### Screening crystals that contain tin by band gap

One at a time, candidates from 10 crystals that contain tin are calculated with PBE in Quantum ESPRESSO until one shows a band gap of 3.6 eV, within 0.1 eV. All structures used here had first been relaxed with PBEsol. For all candidates, the mean atomic mass is known beforehand. It is listed below.

```
candidate         mean atomic mass (u)
Ti3SnO8 (P3m1)                      33
Mg2SnO4 (Pbam)                      33
TiSnC2 (P-4m2)                      48
Sn3Bi2 (Pn-3m)                     155
Si7Sn (R3m)                         39
WSnTe2S2 (Imm2)                    104
TiSnPb2O6 (Amm2)                    68
MgZnSiSnO6 (R3)                     33
MgCdSn2O6 (R3)                      47
GeSn (Pm)                           96
```

Earlier results for crystals that contain tin show that those with a higher mean atomic mass mostly have a smaller band gap. This relation guides the choice among the candidates.

For TiSnPb2O6, the first candidate, the calculated band gap is 2.3 eV. Too low a result calls for a lower mean atomic mass. The choice falls on Ti3SnO8, whose mean atomic mass is 33 u, and it gives 3.6 eV. The result agrees with 3.6 eV within the tolerance, which identifies this crystal as the one sought.